At which share of Cd replaced by Mg does the lattice parameter a of CdSe (zinc blende) come to 6.00 Å, within 0.01 Å? We answer this with calculations using PBEsol in the unnamed plane-wave code. The setup permits runs at 0, 33.3, 50, 83.3 and 100 %. No intermediate or further settings enter the calculation.

The first run, at 33.3 %, gives 6.03 Å. This is too high, and one run does not show which way to go, so we make a second run at 0 %. It gives 6.08 Å.

The last two runs define a line that meets the target at roughly 53 %. We take the nearest setting, 50 %, and get 6.01 Å. That meets the tolerance, so no further run is needed.

The table that follows gives the complete list of runs, ordered as we perform them.

```
share replaced (%),a (Å)
33.3,6.03
0,6.08
50,6.01
```